# A crystal among crystals that contain lead with the target minimum direct gap

The question was which of these 11 crystals that contain lead reaches a minimum direct gap of 2.269 eV, give or take 0.100 eV. I worked through them one by one with PBE in VASP. For each candidate, the volume per atom is known from calculations done before:

\begin{tabular}{lrr}
\hline
candidate & structure & volume per atom (Å³) \\
\hline
KPb2IO6 & Fm-3m & 15.930 \\
SnPb6S7 & R-3m & 26.800 \\
K2Pb2SbP & P3m1 & 36.122 \\
ZnPb2Cl6 & I4/mmm & 24.924 \\
CaZr8Pb7O24 & Pm-3m & 14.617 \\
PbIF & P4/nmm & 29.810 \\
TiSnPb2O6 & Fm-3m & 13.258 \\
CaAl4PbS8 & P422 & 23.023 \\
ZrAl2PbO6 & Imm2 & 10.859 \\
BaZr2PbO6 & I-42m & 14.816 \\
Pb2SeS & P3m1 & 34.974 \\
\hline
\end{tabular}

I chose with one rule in mind: for crystals that contain lead, earlier results show the volume per atom and the minimum direct gap mostly move in opposite directions, so a larger volume per atom points to a smaller minimum direct gap. I started with Pb2SeS, whose minimum direct gap came out at 1.274 eV. As the last result was too low, the search moved to a smaller volume per atom and took SnPb6S7 (26.800 Å³), giving 0.327 eV. SnPb6S7 moved the result away from the target despite its volume per atom, which shows that volume per atom isn't the whole story. The search went on from there. As the last result was too low, the search moved to a smaller volume per atom and took ZrAl2PbO6 (10.859 Å³), giving 3.189 eV. Joining the last two results with a straight line, I expected the target at a volume per atom of roughly 15.983 Å³. So I took KPb2IO6 (15.930 Å³) and got 2.199 eV. So this one fits, and I did not need to look further.